Calculations with r2SCAN-L in VASP, one candidate at a time, are used to find which of 11 crystals that contain calcium has a minimum direct gap of 4.2 eV, within 0.2 eV. The table below lists the mean nearest-neighbour distance for each candidate, taken from earlier calculations.

\begin{tabular}{lrr}
\hline
candidate & structure & mean nearest-neighbour distance (Å) \\
\hline
CaO & rock salt & 2.40 \\
CaZrF6 & Fm-3m & 2.05 \\
CaHfF6 & Fm-3m & 2.03 \\
CaTiF6 & Fm-3m & 1.92 \\
Ca2MgS3 & Cc & 2.53 \\
CaSiF6 & Fm-3m & 1.76 \\
CaSnF6 & Fm-3m & 2.01 \\
Ca2SeS & R-3m & 2.88 \\
Ca2MgTe3 & Cc & 2.87 \\
Ca2MgSe3 & Cc & 2.65 \\
CaZnO2 & P-4m2 & 2.08 \\
\hline
\end{tabular}

Since earlier results for crystals that contain calcium show the minimum direct gap mostly falling as the mean nearest-neighbour distance rises, we choose candidates with this in mind.

For the first candidate, CaSnF6, we obtain a minimum direct gap of 6.0 eV.

We are above the target, so we move to Ca2MgS3, with a larger mean nearest-neighbour distance of 2.53 Å. Its result is 3.9 eV.

From a straight line through the last two results we estimate a mean nearest-neighbour distance of 2.46 Å. The nearest candidate left is CaO, with 2.40 Å, giving 4.2 eV.

That matches the target of 4.2 eV, and the search is complete.